Here 8 crystals of three elements are screened for a Debye temperature of 511.33 K, with a tolerance of 10.00 K, by calculating one candidate after the other with PET-MAD-S 1.6 in UPET 0.3.1. Earlier calculations already give the mean nearest-neighbour distance for every candidate, as listed here:

| candidate | structure | mean nearest-neighbour distance (Å) |
|---|---|---|
| Cd5PbTe6 | C2/m | 3.0543 |
| Sc3AlN4 | Pmmm | 2.1514 |
| AlInAs2 | R3m | 2.5001 |
| BaW2Se6 | C2/m | 2.5439 |
| ZrHf2N2 | P2/m | 2.2759 |
| TaNbC2 | Imma | 2.2289 |
| BeAuSb | P6_3mc | 2.4752 |
| Zn6Te5Se | Cmmm | 2.7613 |

The choice of candidates is guided by earlier results for crystals of three elements, in which a larger mean nearest-neighbour distance has mostly gone together with a lower Debye temperature.

The search begins with ZrHf2N2, for which the Debye temperature is 411.34 K. That is too low, so the next candidate should have a mean nearest-neighbour distance that is smaller: Sc3AlN4, with 2.1514 Å. It gives 942.34 K. Following a linear estimate based on the last two results, a mean nearest-neighbour distance near 2.2525 Å should hit the target. Among the candidates left, TaNbC2 (2.2289 Å) is nearest and gives 512.73 K. This is the one we were after, which ends the search after three runs.